Among 8 crystals of space group P2_1/m that contain sulfur, I wanted one with a Young's modulus of 27.77 GPa, to within 1.00 GPa. The Young's modulus was calculated with PET-OMat-S+D3(BJ) in UPET for one candidate at a time.

For each candidate, the volume per atom from earlier calculations is as follows.

| candidate | volume per atom (Å³) |
|---|---|
| Hg2SeS | 25.448 |
| TiS3 | 17.622 |
| CdSCl | 22.305 |
| HfS3 | 19.794 |
| In3BiS6 | 22.864 |
| Sn2Se3S | 25.084 |
| ZrS3 | 20.149 |
| WMoSe3S | 19.335 |

Earlier results for crystals of space group P2_1/m that contain sulfur show that those with a larger volume per atom mostly have a lower Young's modulus. I used this to guide the choice.

First candidate: CdSCl, with 39.48 GPa. Too high. I moved to Sn2Se3S, whose volume per atom is larger at 25.084 Å³, and got 48.75 GPa. Sn2Se3S broke the rule of thumb, moving away from the target, so volume per atom is only a rough guide. The search continued. Since the result is above the target, I picked Hg2SeS, with a larger volume per atom of 25.448 Å³. Its result is 28.14 GPa. This crystal fits the target within the tolerance, and I stopped the search after three runs.